The task is to find the biaxial strain in the (001) plane at which the density of Te5Se7 (P1) reaches 5.98 g/cm³, to within 0.01 g/cm³. Calculations with PBEsol in VASP are used to answer it. For this study, calculations are possible at -2, -1, 0, +1 and +2 % and at no other setting.

The first run, at -1 %, gives 6.05 g/cm³.

With the current result too high, the search moves to +1 %, because stretching a crystal usually lowers its density. The new value is 5.98 g/cm³. The value falls within tolerance, which concludes the search after two runs.